We look for the strain along [110] under uniaxial stress that brings the density of SiO2 (P4_32_12) to 2.189 g/cm³, within 0.005 g/cm³, using PBE calculations in VASP. Runs are possible only at the following settings: -2, -1, 0, +1 and +2 %.

The first run, at 0 %, gives 2.165 g/cm³. So far the value is too low, and stretching a crystal usually lowers its density. Hence the next run uses -2 %. Result: 2.213 g/cm³. A straight line through the last two runs reaches the target at about -1.0 %. The nearest available setting is -1 %, which gives 2.188 g/cm³. With 2.188 g/cm³, the setting -1 % meets the target of 2.189 g/cm³.